### Selecting by Debye temperature among crystals that contain copper

My question here is which of 9 crystals that contain copper reaches a Debye temperature of 311 K, with a tolerance of 8 K. I answered it by calculating candidates one after another with MACE-MPA-0 in MACE. The following table shows the mean atomic mass for each candidate, known in advance.

| candidate | structure | mean atomic mass (u) |
|---|---|---|
| CoCuPd | P3m1 | 76 |
| GaCuTeSe | P4/mmm | 85 |
| Al7Co4Cu3 | P3m1 | 44 |
| Al6Cu5Ir | Pmmm | 56 |
| NiCu2Ag | P4mm | 73 |
| TiCuRuW | P4mm | 99 |
| CuAg2Sn | I-4m2 | 99 |
| Mn3Cu2AuSn2 | Pm | 91 |
| Co3Cu | Cu3Au type | 60 |

To choose among the candidates, I rely on a trend seen in earlier results for crystals that contain copper: where the mean atomic mass is higher, the Debye temperature is mostly lower. A first calculation, for Al7Co4Cu3, gives 430 K. Since the value exceeds the target, the next candidate should have a higher mean atomic mass. I chose NiCu2Ag (73 u) and obtained 314 K. That matches the target of 311 K, and the search among the crystals is complete.